## Screening of films with (10-10) faces for a specified ionisation energy

Which of 8 films with (10-10) faces comes to an ionisation energy of 5.93 eV, within 0.05 eV, was determined through successive rSCAN calculations in VASP, one candidate per run. The underlying structures are those obtained from an earlier relaxation with PBEsol. Earlier calculations give the band gap for each candidate, as shown below.

| candidate | crystal structure | film | band gap (eV) |
|---|---|---|---|
| Al3GaIn2N6(10-10) | – | 9 Å, In at the surface | 1.50 |
| GaAs(10-10) | wurtzite | 13.8 Å | 1.17 |
| Sc2Al3GaN6(10-10) | – | 9 Å, Sc at the surface | 2.38 |
| Al5GaN6(10-10) | – | 9 Å, Al at the surface | 3.30 |
| AlN(10-10) | wurtzite | 13.5 Å | 3.13 |
| CdSe(10-10) | wurtzite | 11.2 Å | 1.56 |
| YF3(10-10) | P-3m1 | 17.0 Å | 7.97 |
| AgCl(10-10) | wurtzite | 7.3 Å | 1.86 |

The choice was guided by earlier results for films with (10-10) faces, in which a larger band gap usually accompanied a higher ionisation energy. Starting with Al3GaIn2N6(10-10), the calculation gives an ionisation energy of 5.34 eV. The value being too low, the search turns to Sc2Al3GaN6(10-10), which has a larger band gap (2.38 eV). Its calculated value is 4.01 eV. With Sc2Al3GaN6(10-10), the result moved away from the target despite the rule of thumb, a sign that the band gap does not account for everything. As the value is below the target, Al5GaN6(10-10) is chosen next for its larger band gap of 3.30 eV, and it gives 6.14 eV. According to a linear estimate, the target corresponds to a band gap of about 3.21 eV. The candidate closest to this among those left is AlN(10-10) (3.13 eV), with a result of 5.93 eV. Its result meets the target of 5.93 eV within the tolerance, which identifies it as the crystal sought.